Matching a chosen elastic constant C11 within a set of crystals of space group R-3c

Goal of this workflow: among 14 crystals of space group R-3c, find one whose elastic constant C11 is within 10.0 GPa of 328.6 GPa. The candidates are calculated one at a time in MACE 0.3.16 at the MACE-MPA-0 level.

From earlier calculations, the formation energy of every candidate is already known:

\begin{tabular}{lr}
\hline
candidate & formation energy (eV/atom) \\
\hline
TaCuO3 & -2.14 \\
LiNbS3 & -0.83 \\
LaAl7Au3 & -0.52 \\
TlBO3 & -1.71 \\
GaBO3 & -2.28 \\
Al5Ni & -0.10 \\
ZnSe3C & 0.23 \\
In2O3 & -1.72 \\
Al2O3 & -3.17 \\
ScBS3 & -1.07 \\
LiBiO3 & -1.34 \\
Cu5W & 0.32 \\
CdGeO3 & -1.48 \\
TaCu5 & 0.16 \\
\hline
\end{tabular}

The search draws on a trend seen in earlier results for crystals of space group R-3c: a higher formation energy mostly comes with a lower elastic constant C11.

First up is Al2O3. The calculation gives an elastic constant C11 of 446.9 GPa. Above target. Going to a higher formation energy, we calculate TaCuO3 (-2.14 eV/atom) and get 328.3 GPa. This is the crystal we were looking for, and the search ends here.